**Picking one of the crystals of space group P1 by its effective hole mass**

We want to find, among 11 crystals of space group P1, one whose effective hole mass is 3.3 mₑ to within 0.1 mₑ. Each candidate is calculated in turn with r2SCAN in VASP 6.6.1. We start from the minimum direct gap of each candidate, which earlier calculations provide, as shown in the following table.

| candidate | minimum direct gap (eV) |
|---|---|
| Zn2Si2SbAsP2 | 1.1 |
| Cd4Si3GeN8 | 2.3 |
| Zn2Ge2SbAsP2 | 0.8 |
| Zn2Sn2SbAsP2 | 0.5 |
| ZrGe2S2O4 | 3.0 |
| Ba3SrMo4O16 | 4.4 |
| Al2GaInSbAs3 | 0.8 |
| Ga2TeSe2 | 1.6 |
| Cu4SiGeS6 | 0.8 |
| CdHg5Se6 | 1.1 |
| Zr3HfS8 | 1.3 |

To pick candidates, we rely on what earlier results for crystals of space group P1 show: those with a larger minimum direct gap mostly also have a larger effective hole mass.

For Cd4Si3GeN8, the first candidate, the calculation yields 1.1 mₑ.

Below target. The next choice is Ba3SrMo4O16, with a larger minimum direct gap of 4.4 eV. Its result is 3.3 mₑ.

With this result the search is complete, as this crystal is the one we set out to find.